### Biaxial strain in the (100) plane needed for a chosen volume per atom in Si5Ge3Sn4 (Cm)

At what biaxial strain in the (100) plane does the volume per atom of Si5Ge3Sn4 (Cm) reach 27.11 Å³, within 0.02 Å³? Calculations with GFN1-xTB in tblite 0.8.0 were used to find out. Calculations are available only at the following settings: 0, +1, +2 and +3 %.

Starting from +3 %, the first result is 27.32 Å³.

The value so far is too high. Since stretching a crystal usually gives it more volume, the next setting to try is +2 %, which gives 27.30 Å³.

The last step went the right way but not far enough, so the next run is at +1 %, further on. It gives 27.10 Å³.

The search is finished: the result lies within the tolerance, reached in three runs.